In this example we want to find the biaxial strain in the (001) plane at which the band gap of InBP2 (P-4m2) comes to 0.839 eV, within 0.020 eV. We answer this with calculations using G0W0@PBE in VASP. Before these calculations, the crystal structures had already been relaxed with a different method, PBE. Only 0, +1, +2 and +3 % are available as settings for the runs, and any answer must be chosen from among them.

Our first calculation, at +3 %, yields 0.926 eV. Since the first run sat at the edge of the available settings and its value was too high, all remaining candidates lie on one side. Of these, +2 % comes next, and it gives 0.834 eV. The result lies within the tolerance, which means the search is finished. Reaching 0.839 eV took two runs. Interpolating between the calculated points, we estimate that the value would be exactly 0.839 eV at roughly +2.05 %.